Which of 13 crystals that contain oxygen has a band gap of 0.841 eV, within 0.100 eV? The band gap is calculated for one candidate at a time, with LDA in ABINIT. All structures had been relaxed with r2SCAN first. That is a different method from the one used here.

The table below gives the known mean atomic mass of each candidate.

```
candidate,structure,mean atomic mass (u)
ZrSeO,P4/nmm,62.1
Ti2GeO6,C2,29.4
Ba3In2O6,I4/mmm,67.1
TiGe2O6,C2/c,32.1
Rb2NbVO6,Fm-3m,41.1
SrNb2PbO6,Fm-3m,57.7
CdO,wurtzite,64.2
TiSnO4,I4_1md,38.4
PbO,rock salt,111.6
Ge2SnO6,C2/c,40.0
Y3ScO6,Cmc2_1,40.8
BaCaTi2O6,P4mm,36.9
HfSiO4,P-4m2,45.1
```

Among crystals that contain oxygen, earlier results link mean atomic mass and band gap. A higher mean atomic mass mostly means a smaller band gap. We pick candidates on that basis.

BaCaTi2O6 is calculated first. Its band gap is 1.718 eV.

The result is above the target. We pick a crystal with a higher mean atomic mass. This is HfSiO4, at 45.1 u. It gives 2.418 eV.

The result for HfSiO4 moved away from the target. This goes against the rule of thumb. So the mean atomic mass is not all that counts. The search goes on. To lower the result, the search moves to a higher mean atomic mass, choosing Ba3In2O6 (67.1 u). Its result is 0.908 eV.

This is the crystal we were looking for.